# Locating the strain along [111] under uniaxial stress that gives ZnO (zinc blende) a chosen maximum zone-centre phonon frequency without LO shift

This brief seeks the strain along [111] under uniaxial stress that brings the maximum zone-centre phonon frequency without LO shift of ZnO (zinc blende) to 390.4 cm⁻¹ within 0.9 cm⁻¹, using PBEsol in GPAW. The available settings are limited to -3, -1.5, 0, +1.5 and +3 %.

First run: 385.4 cm⁻¹ at 0 %. The value is too low. With only one run the direction is unknown, so a second run follows at −3 %, giving 395.9 cm⁻¹. By a linear estimate the target lies at about −1.4 %. The nearest setting is −1.5 %, and it returns 391.0 cm⁻¹. That meets the target of 390.4 cm⁻¹ within the tolerance, and the search stops after three runs.